The task is to find the biaxial strain in the (001) plane at which B2AsN (P-4m2) has a density of 4.735 g/cm³, within 0.006 g/cm³. Calculations with r2SCAN in the unnamed code provide the answer. You can run the calculation only at 0, +0.5, +1 and +1.5 %.

Run one uses 0 % and returns 4.810 g/cm³. So far the result is too high. We know that stretching a crystal usually lowers its density. This tells us which side to search, and the next run uses +0.5 %, which gives 4.772 g/cm³. The last two runs, joined by a straight line, suggest about +0.99 %. The closest available choice is +1 %, and it yields 4.735 g/cm³. This lies within the tolerance, so the search stops.